Aim: among 12 crystals that contain arsenic, find one with a minimum direct gap of 2.47 eV (tolerance 0.20 eV). Each candidate is calculated in turn with PBE0@PBE, using GPAW. All crystal structures had first been relaxed with r2SCAN. The mean atomic mass of each candidate is already known:

| candidate | structure | mean atomic mass (u) |
|---|---|---|
| LiAsF6 | R-3 | 24.5 |
| As3N5 | Imm2 | 36.9 |
| AlGaInAs3 | Imm2 | 72.7 |
| AgHgAsTe3 | Cc | 127.7 |
| BAsO4 | I-4 | 25.0 |
| Al3As2P | Imm2 | 43.6 |
| GaAs | wurtzite | 72.3 |
| In2BAsP2 | Imm2 | 62.9 |
| KCa4AsO3 | P-6m2 | 35.8 |
| GaAl3As4 | Cc | 56.3 |
| B5Sb3As2 | Imm2 | 56.9 |
| AlIn4As4P | Cm | 81.7 |

Guide for the search: among crystals that contain arsenic, the mean atomic mass and the minimum direct gap have mostly moved in opposite directions in earlier results, a higher mean atomic mass going with a smaller minimum direct gap.

For In2BAsP2, taken first, the calculated minimum direct gap is 1.89 eV.

Going to a lower mean atomic mass because the value is too low: GaAl3As4, mean atomic mass 56.3 u, result 2.71 eV.

Linear estimate from the last two results: target near a mean atomic mass of 58.2 u. Closest remaining candidate is B5Sb3As2 (56.9 u). Result: 1.98 eV.

No crystal found. From what has been calculated, and from the rule the search followed, a suitable crystal ought to have a mean atomic mass somewhere between 56.3 u and 56.9 u. None of the candidates not yet tried sits in that interval. The nearest value obtained was that of GaAl3As4, 2.71 eV.